Selection of a crystal from crystals that contain gallium by its estimated Vickers hardness

The question is which of 16 crystals that contain gallium has an estimated Vickers hardness of 14.47 GPa, within 0.50 GPa. The estimated Vickers hardness is calculated for one candidate at a time with SevenNet-l3i5 in SevenNet 0.13.0. Earlier calculations provide bulk modulus for all candidates, as summarised below.

| candidate | bulk modulus (GPa) |
|---|---|
| Al3GaInAs5 (Cm) | 60 |
| Al3GaIn2Sb3As3 (Cm) | 51 |
| Ga3InN4 (P-43m) | 159 |
| Al5GaSbAs5 (Pm) | 61 |
| Al3Ga2In2P7 (I-4m2) | 70 |
| GaInAsN (P3m1) | 66 |
| Al2Ga2InSb5 (C2) | 37 |
| AlGa4InN6 (P3m1) | 163 |
| Al2GaInSb4 (R3m) | 38 |
| Ga2InAs2N (P3m1) | 63 |
| Al2Ga4P3N3 (P3m1) | 96 |
| GaAlSb2 (Pmc2_1) | 39 |
| Al5GaN6 (P31m) | 192 |
| GaInSb2 (P3m1) | 35 |
| AlGa2N3 (I-4m2) | 178 |
| AlGa2Sb2As (P3m1) | 42 |

Among crystals that contain gallium, bulk modulus and estimated Vickers hardness mostly rise together according to earlier results. This trend was used to pick the next candidate. For Al5GaSbAs5, taken as the first candidate, 4.39 GPa is obtained. Too low a value is obtained, so the search moves to a higher bulk modulus. AlGa2N3, at 178 GPa, gives 14.60 GPa. This is therefore the crystal that was being looked for, with the target of 14.47 GPa met within tolerance.